This search runs through 13 crystals that contain nitrogen, one calculation at a time, until one has a density of 4.892 g/cm³, within 0.500 g/cm³. All calculations use PW91 in ABINIT. To guide the choice, the table below gives the mean atomic mass of each candidate, which is known in advance.

\begin{tabular}{lr}
\hline
candidate & mean atomic mass (u) \\
\hline
WN (wurtzite) & 99 \\
WN (WC type) & 99 \\
WN (rock salt) & 99 \\
TiN (rock salt) & 31 \\
ScN (rock salt) & 29 \\
BN (wurtzite) & 12 \\
HfN (rock salt) & 96 \\
Al2GaInN4 (P3m1) & 37 \\
AlIn2N3 (Immm) & 50 \\
YAl2GaN4 (P3m1) & 34 \\
Sc2AlN3 (Immm) & 26 \\
WN (zinc blende) & 99 \\
NbN (rock salt) & 53 \\
\hline
\end{tabular}

For crystals that contain nitrogen, earlier results suggest a useful rule: where the mean atomic mass is higher, the density is mostly higher too. This helps decide which candidate to try.

For YAl2GaN4, tried first, the density is 4.387 g/cm³.

This is too low, so the next candidate should have a higher mean atomic mass: AlIn2N3, with 50 u. It gives 7.145 g/cm³.

A straight line through the last two results puts the target at a mean atomic mass of about 37 u. Of the candidates left, Al2GaInN4 comes nearest (37 u), and it gives 5.006 g/cm³.

The value now falls within the accepted range around the target, so this is the crystal the search was after.